# A screen of crystals that contain gallium for a given transverse speed of sound

This record asks which of 11 crystals that contain gallium has a transverse speed of sound of 3.7 km/s, to within 0.1 km/s. The transverse speed of sound is calculated for one candidate at a time with PET-OMat-S in UPET. The candidates and their volumes per atom, as obtained in earlier calculations, are as follows:

```
candidate           volume per atom (Å³)
NbGaRhRu (P4mm)                     15.1
AlGa2In3Sb6 (P31m)                  33.3
GaAgHg2Se3S (Cm)                    27.2
GaFe (CsCl type)                    12.1
Sc4GaN5 (R-3m)                      11.2
Ga2In2As3P (Pmm2)                   25.9
GaIn4As3P2 (R3m)                    27.2
VGaSnC (P3m1)                       17.3
AlGaIn2Sb4 (Pmm2)                   33.2
GaPt9Sn2 (P-3m1)                    16.3
Ga2InN3 (P-3m1)                     10.9
```

Earlier results for crystals that contain gallium show that those with a larger volume per atom mostly have a lower transverse speed of sound, and this guided the choice of candidates.

A first calculation for AlGaIn2Sb4 returns 2.1 km/s.

Too low. Moving to a smaller volume per atom, the search takes VGaSnC, at 17.3 Å³, which returns 2.3 km/s.

As the result falls short of the target, the next candidate has a smaller volume per atom. Ga2InN3 (10.9 Å³) yields 3.7 km/s.

As this is close enough to the target of 3.7 km/s, no further crystals were examined.